Which of 9 crystals that contain hafnium has a formation energy of −1.4376 eV/atom, within 0.0900 eV/atom, was determined by calculating the formation energy of the candidates one by one with PBE in VASP 6.6.1.

Values of the volume per atom are available from earlier calculations for all candidates and are collected in the following table.

```
candidate     structure  volume per atom (Å³)
Hf3VO8             Amm2                 10.87
Hf5NbC6            C2/m                 12.30
HfNb          CsCl type                 19.91
Hf4CS2N            P312                 14.65
Sc3Hf3FeTe2        Amm2                 21.29
Hf4Ni3Sb2As6      P-4m2                 18.01
HfPbO3           I4/mcm                 14.14
HfMoC              Pnma                 14.28
ZrHf2Nb2N5         R-3m                 11.40
```

The choice of the next candidate was based on earlier results for crystals that contain hafnium, according to which a larger volume per atom is mostly accompanied by a higher formation energy. The first candidate was HfMoC, for which a formation energy of −0.4314 eV/atom was obtained. Since the value exceeded the target, ZrHf2Nb2N5, with a smaller volume per atom of 11.40 Å³, was calculated next, yielding −1.4595 eV/atom. Since this result lies within the tolerance, the search was concluded with this crystal.